**Finding the pressure that gives Ti3VO8 (P-4m2) a chosen volume per atom**

This search looks for the pressure that gives Ti3VO8 (P-4m2) a volume per atom of 11.329 Å³. The tolerance is 0.020 Å³. Each run uses PET-OMat-S in UPET. Only 0, 2.5, 5 and 7.5 GPa can be used. Other settings are not available for runs.

The first run is at 0 GPa. It gives 11.671 Å³.

So far the result is too high. Since pressure lowers the volume per atom, the search moves to 5 GPa. That run gives 11.342 Å³. The result meets the target of 11.329 Å³ within the tolerance. The search stops after two runs.